Which of 12 crystals that contain aluminium had a transverse speed of sound of 3.03 km/s, within 0.06 km/s? The transverse speed of sound was calculated for one candidate at a time with PBE in the unnamed plane-wave code.

The mean nearest-neighbour distance of the candidates had been calculated before, and the values appear in the table below.

| candidate | mean nearest-neighbour distance (Å) |
|---|---|
| TiAl6Mo (C2/m) | 2.69 |
| AlGa4As5 (I-4m2) | 2.48 |
| Al3GaIn4O12 (R3) | 1.96 |
| Al2AsP (Cm) | 2.41 |
| GaAlSb2 (Cm) | 2.69 |
| Al2Ga2SbAs2P (P2) | 2.47 |
| Al5As2P3 (R3m) | 2.41 |
| AlGa4P5 (I-4m2) | 2.38 |
| Al2CuAg (P2/m) | 2.70 |
| AlCuO2 (P6_3/mmc) | 1.89 |
| AlInAsP (P3m1) | 2.50 |
| Al2CoPt (Heusler) | 2.59 |

This rule held for crystals that contain aluminium in earlier results: those with a larger mean nearest-neighbour distance mostly had a lower transverse speed of sound. It shaped the order of the search. The first candidate was AlGa4P5, with a transverse speed of sound of 3.71 km/s. Since the value was above the target, Al2CoPt was tried next, with a larger mean nearest-neighbour distance of 2.59 Å. The result was 2.84 km/s. A straight line through the last two results put the target at a mean nearest-neighbour distance of about 2.54 Å. Of the remaining candidates, AlInAsP came nearest, with 2.50 Å, and it gave 2.84 km/s. That was too low, so the next candidate had a smaller mean nearest-neighbour distance: Al2AsP, with 2.41 Å. It gave 3.80 km/s. The last two points, on a straight line, placed the target at a mean nearest-neighbour distance of about 2.48 Å. Among those left, AlGa4As5 with 2.48 Å came closest. Its result was 2.92 km/s. Joining the last two results with a straight line suggested a mean nearest-neighbour distance near 2.47 Å. Al2Ga2SbAs2P, at 2.47 Å, was the nearest remaining choice and gave 3.01 km/s. The match was close enough to 3.03 km/s, and the search among the crystals ended with this one.